At which pressure does the mean nearest-neighbour distance of Li2CN2 (I4/mmm) reach 1.5428 Å, within 0.0030 Å? Calculations with PET-OMat-S in UPET 0.3.1 answer this. At settings other than 0, 3, 6 and 9 GPa, no runs can be done.

Starting at 9 GPa yields 1.5223 Å. It is known that pressure usually brings the atoms closer together. With the current value too low, that points to 6 GPa, and the run there gives 1.5354 Å. By a linear estimate, the target lies at about 4.3 GPa. Running at the nearest setting, 3 GPa, yields 1.5519 Å. Neither 3 GPa nor 6 GPa hits the target of 1.5428 Å within the tolerance, although the two neighbouring settings bracket it. With 1.5354 Å, 6 GPa comes closest. On a straight line between their results, the target falls at about 4.7 GPa.